The band gap of LaYO3 (P3m1) depends on the biaxial strain in the (0001) plane. Which biaxial strain in the (0001) plane gives 3.873 eV, within 0.009 eV? PBEsol calculations in VASP 6.6.1 are used to find out. Runs are available only at 0, +1, +2 and +3 %.

First run: 0 %, giving 3.991 eV. The first run used the setting at the end of the range, and its value was too high. Only settings on one side remain. The next run uses +2 % and gives 3.874 eV. That is close enough to 3.873 eV. Search done after two runs.